A minimum direct gap of 0.797 eV, to within 0.100 eV, is wanted from among 15 crystals that contain cadmium. The minimum direct gap is worked out in Quantum ESPRESSO with PBE+D3(BJ), one crystal at a time.

The table lists the formation energy for each candidate, taken from earlier calculations.

| candidate | formation energy (eV/atom) |
|---|---|
| CdCl2 (P-4m2) | −1.135 |
| CdSi2PbO7 (C2) | −1.981 |
| MgCdCl4 (P2/m) | −1.594 |
| CdHgI2Br2 (Pmm2) | −0.754 |
| CaCdCl4 (C2/m) | −1.866 |
| CdS (zinc blende) | −0.683 |
| CdPbI4 (P2/m) | −0.904 |
| MgCdS10 (C2/m) | −0.195 |
| Cd2HgCl6 (C2/m) | −1.021 |
| CdI2 (R3m) | −0.879 |
| RbCdBr3 (cubic perovskite) | −1.411 |
| CaCdF4 (P4/nmm) | −2.871 |
| Cd6SeS5 (P3m1) | −0.655 |
| CdCl2 (fluorite) | −1.021 |
| CdBiClO2 (P2_1/m) | −1.259 |

Earlier results for crystals that contain cadmium show that those with a higher formation energy mostly have a smaller minimum direct gap. This guides the choice here, though the rule is drawn from crystals that contain cadmium only. The search starts with CdI2, whose minimum direct gap comes out at 2.372 eV. Too high. The next candidate should have a higher formation energy, so Cd6SeS5 (−0.655 eV/atom) is tried. It gives 0.742 eV. This crystal is the one sought. The search is complete after two runs.